To find the biaxial strain in the (0001) plane that brings the volume per atom of BaTiO3 (R3m) to 13.120 Å³, within a tolerance of 0.040 Å³, a sequence of PBE calculations was run with Quantum ESPRESSO. Because runs can be performed only at -1.6, -0.8, 0, +0.8 and +1.6 %, the discussion that follows is confined to these settings.

The search begins at 0 %, where the result is 13.473 Å³.

The result so far was too high, and since stretching a crystal usually gives it more volume, the next run used -1.6 %, which gave 13.105 Å³.

This lies within the tolerance, and the search ended there.

Exactly 13.120 Å³ would, by interpolation between the runs, be attained near -1.535 %.